Which of 13 crystals of space group P4/mmm has a density of 7.047 g/cm³, to within 0.500 g/cm³? The density is calculated for one candidate after another with r2SCAN in VASP.

Each candidate comes with a known mean atomic mass, listed here.

```
candidate,mean atomic mass (u)
H,1
PtBr,137
TaSn,150
TlSn,162
CeCr2Si2C,52
La2In8Rh,118
NbBr3,83
CoP,45
CaF2,26
TaO,98
FePt,125
Ge2TeS,76
Al3Au,69
```

In earlier results for crystals of space group P4/mmm, mean atomic mass and density mostly rise together: a higher mean atomic mass goes with a higher density. This guides the choice.

The first candidate is H, with a density of 0.214 g/cm³. Since the result is too low, Al3Au is chosen next for its higher mean atomic mass of 69 u, and it gives 7.117 g/cm³. With 7.117 g/cm³, Al3Au meets the target after two runs.